The elastic constant C12 of crystals that contain magnesium and the choice of a candidate

One at a time, candidates from 15 crystals that contain magnesium are calculated with MACE-MPA-0 in MACE until one shows an elastic constant C12 of 48.5 GPa, within 3.0 GPa.

Previous calculations provide the volume per atom for all candidates.

<table>
<tr><th>candidate</th><th>structure</th><th>volume per atom (Å³)</th></tr>
<tr><td>Mg4SiSn3N8</td><td>P3m1</td><td>13.515</td></tr>
<tr><td>MgZn3Cd2O6</td><td>P3m1</td><td>13.792</td></tr>
<tr><td>MgBe3O4</td><td>I-42m</td><td>8.192</td></tr>
<tr><td>MgZn2Te3</td><td>P3m1</td><td>31.465</td></tr>
<tr><td>Mg2Cu3O5</td><td>I-4m2</td><td>11.904</td></tr>
<tr><td>Ca8MgCdSe10</td><td>P3m1</td><td>31.383</td></tr>
<tr><td>MgBe3O4</td><td>P3m1</td><td>8.288</td></tr>
<tr><td>Mg4TeSe2S</td><td>I-42m</td><td>27.712</td></tr>
<tr><td>Mg4SnO5</td><td>R-3m</td><td>10.910</td></tr>
<tr><td>LuMgHg2</td><td>Heusler</td><td>22.337</td></tr>
<tr><td>LiMg2Hg</td><td>Heusler</td><td>19.446</td></tr>
<tr><td>Mg2Zn2CdO5</td><td>R3m</td><td>13.168</td></tr>
<tr><td>Mg4PbSb2P2</td><td>P4/mmm</td><td>27.363</td></tr>
<tr><td>Li2Mg2Pb2O5</td><td>P-3m1</td><td>12.292</td></tr>
<tr><td>MgAl2Ga</td><td>I-4m2</td><td>17.859</td></tr>
</table>

Earlier results for crystals that contain magnesium show that those with a larger volume per atom mostly have a lower elastic constant C12. This relation guides the choice among the candidates.

First, Mg4SiSn3N8 is calculated. Its elastic constant C12 comes out as 104.3 GPa. Since the value is too high, Mg4TeSe2S is chosen next for its larger volume per atom of 27.712 Å³. It yields 40.1 GPa. A linear estimate from the last two results places the target near a volume per atom of 25.854 Å³. The closest remaining candidate is Mg4PbSb2P2, at 27.363 Å³, which yields 39.4 GPa. With Mg4PbSb2P2, the value moved away from the target instead of toward it. Evidently the volume per atom is not the only factor, and the search goes on. To raise the value, a crystal with a smaller volume per atom is needed. LuMgHg2, with 22.337 Å³, gives 47.5 GPa. The result agrees with 48.5 GPa within the tolerance, which identifies this crystal as the one sought.